Among 9 crystals of space group P4/mmm that contain palladium, one with a transverse speed of sound of 2.296 km/s is sought, within 0.050 km/s. The transverse speed of sound comes from PET-OMat-S runs in UPET 0.3.1, one candidate after the other.

Candidates with their known mean atomic mass:

| candidate | mean atomic mass (u) |
|---|---|
| AgPd2Sn | 109.86 |
| InAu2Pd | 153.79 |
| AuPd2Sn | 132.13 |
| ZrHfPd6 | 113.53 |
| CoPdSi4 | 46.28 |
| CuPd2Sn | 98.77 |
| FePd3 | 93.78 |
| HfTiPd6 | 108.11 |
| BaPd2Sb2 | 118.74 |

The choice is guided by earlier results for crystals of space group P4/mmm that contain palladium: where the mean atomic mass is higher, the transverse speed of sound is mostly lower. CoPdSi4 comes first. Its transverse speed of sound is 2.832 km/s. That is too high, so the next candidate has a higher mean atomic mass: FePd3, at 93.78 u. It gives 2.300 km/s. With 2.300 km/s, FePd3 meets the target of 2.296 km/s.